Which of 12 films with (100) faces has a work function of 3.190 eV, within 0.080 eV? To find out, the work function is calculated with optB88-vdW in CP2K 2026.2, one candidate at a time. Each candidate's mean nearest-neighbour distance has been calculated before. The values are as follows.

\begin{tabular}{lrrr}
\hline
candidate & crystal structure & film & mean nearest-neighbour distance (Å) \\
\hline
SrSi2(100) & I4\_1/amd & 8.8 Å & 2.60 \\
PdSi(100) & Pnma & 11.1 Å & 2.44 \\
ZrSi(100) & Pnma & 6.9 Å & 2.58 \\
NiCu5(100) & C2/m & 8.2 Å & 2.52 \\
Zr2Ni5Pd5Si5Ge3(100) & – & 8 Å, Zr at the surface & 2.40 \\
PtIrSi2(100) & – & 7 Å, Ir at the surface & 2.37 \\
SrPd2As2(100) & I4/mmm & 8.7 Å & 2.66 \\
HfSi(100) & Pnma & 6.9 Å & 2.55 \\
ScHf3Si4(100) & – & 14 Å, Sc at the surface & 2.57 \\
NiPt2IrSi4(100) & – & 7 Å, Ni at the surface & 2.34 \\
Sr2Pb3(100) & P4/mbm & 12.6 Å & 3.29 \\
CoPt2IrSi4(100) & – & 7 Å, Co at the surface & 2.31 \\
\hline
\end{tabular}

The search is guided by earlier results for films with (100) faces, in which a larger mean nearest-neighbour distance usually came with a smaller work function.

First up is ZrSi(100), which gives 3.094 eV.

The value falls short, which calls for a smaller mean nearest-neighbour distance. Next comes HfSi(100), with 2.55 Å, and it yields 3.124 eV.

The value lies within the tolerance, which makes this crystal the answer to the search.